The question is which share of Ge replaced by Si brings the density of Ge (diamond) to 3.415 g/cm³, within 0.100 g/cm³. Calculations with PET-OMat-S in UPET answer it. Runs are available only at 0, 37.5, 62.5, 87.5 and 100 %.

First run, at 87.5 %: 2.691 g/cm³. Too low. With one run the direction is unknown, so a second run is made at 62.5 %: 3.454 g/cm³. The target was 3.415 g/cm³. This result is within tolerance, and the search stops here.